**Matching a required effective hole mass within crystals that contain boron**

The effective hole mass of 10 crystals that contain boron is calculated one candidate at a time, with LAK in VASP 6.6.1, until one reaches 0.974 mₑ within 0.040 mₑ. The crystal structures had been relaxed with r2SCAN before these calculations.

Earlier calculations provide the band gap listed below for each candidate.

```
candidate            band gap (eV)
B5Sb3As2 (Imm2)                1.1
AlIn2BN4 (I-4)                 2.1
ScB4N5 (R3m)                   1.7
NaZnBO3 (C2/c)                 3.9
AlBAs2 (I2_12_12_1)            1.6
BSi2As (I-42d)                 0.6
Ga2InBN4 (P3m1)                1.5
AlAg2BS4 (I-4)                 3.0
ScGaBN3 (P-3m1)                1.0
AlGa2BP4 (Cm)                  1.5
```

For crystals that contain boron, earlier results link a larger band gap to a larger effective hole mass in most cases. The choice follows this rule.

For ScB4N5, the first candidate, the effective hole mass is 0.701 mₑ. The value lies below the target, so AlAg2BS4 is chosen for its larger band gap, 3.0 eV. It yields 0.983 mₑ. This meets the target within the tolerance, so the search ends here with this crystal.